A target surface energy sought across films that contain tantalum

This entry documents a search among 12 films that contain tantalum for a surface energy of 2.2 J/m² (tolerance 0.1 J/m²), evaluating candidates individually with PBE in CP2K.

The mean nearest-neighbour distance of each candidate is known from earlier calculations and is listed below.

\begin{tabular}{lrrr}
\hline
candidate & crystal structure & film & mean nearest-neighbour distance (Å) \\
\hline
TaSiGe(0001) & P3\_212 & 4.4 Å & 2.55 \\
TaWN2(010) & Pmc2\_1 & 17.5 Å & 2.17 \\
TaNbMo2(110) & Heusler & 9.0 Å & 2.73 \\
TaWSi4(010) & Cmmm & 15.9 Å & 2.60 \\
LuTaO4(001) & P2/c & 10.5 Å & 1.94 \\
TaV(100) & Cmmm & 6.4 Å & 2.61 \\
TaNbAsP(010) & Imm2 & 3.4 Å & 2.46 \\
TaAsP(100) & C2/m & 12.1 Å & 2.57 \\
HfTaO4(11-20) & R-3m & 5.3 Å & 2.06 \\
TaNbC(11-20) & P3m1 & 4.7 Å & 2.10 \\
TaW(010) & Cmmm & 13.7 Å & 2.76 \\
YTaO4(010) & P2\_1/c & 9.9 Å & 1.95 \\
\hline
\end{tabular}

The search draws on a tendency seen in earlier results for films that contain tantalum, where those with a larger mean nearest-neighbour distance mostly also have a higher surface energy.

The first calculation, for TaSiGe(0001), yields 1.8 J/m². This result is too low. A crystal with a larger mean nearest-neighbour distance is therefore next. This is TaNbMo2(110), with a mean nearest-neighbour distance of 2.73 Å. It gives 2.6 J/m². On a straight line through the last two points, the target corresponds to a mean nearest-neighbour distance of approximately 2.64 Å. The nearest remaining crystal, TaV(100) (2.61 Å), gives 2.6 J/m². As the result exceeds the target, the next candidate should have a smaller mean nearest-neighbour distance. TaAsP(100), with 2.57 Å, yields 1.6 J/m². Too low, so the search moves to a larger mean nearest-neighbour distance. TaWSi4(010), with 2.60 Å, gives 2.2 J/m². This crystal is the one that was sought, and the search ends here.